# Targeting a specified lattice parameter a in SnPbO3 (cubic perovskite) through control of pressure

The aim is to find the pressure at which the lattice parameter a of SnPbO3 (cubic perovskite) reaches 4.125 Å, within 0.004 Å. This is determined by a series of PET-OMat-S calculations in UPET 0.3.1. Calculations are available only at the following settings: 0, 3, 6 and 9 GPa.

Starting at 6 GPa, one obtains 4.075 Å. The result up to this point is too low. Given that pressure usually shortens the lattice parameters, the setting 0 GPa is examined next. It gives 4.127 Å. This value satisfies the tolerance, and the search therefore ends. Interpolated between the runs, the setting that gives exactly 4.125 Å lies near 0.23 GPa.